This record follows a search for the biaxial strain in the (0001) plane that brings the volume per atom of Mg3Pb5SeS7 (R3m) to 23.23 Å³, within 0.03 Å³. All runs used PBEsol in Quantum ESPRESSO. Results can be looked up for the settings -0.8, 0, +0.8 and +1.6 %, but not for any intermediate setting.

At +0.8 %, the first run gives 23.05 Å³. We know that stretching a crystal usually gives it more volume. With the value too low, the next run uses +1.6 % and gives 23.25 Å³. That is close enough to the target of 23.23 Å³, and the search ends after two runs.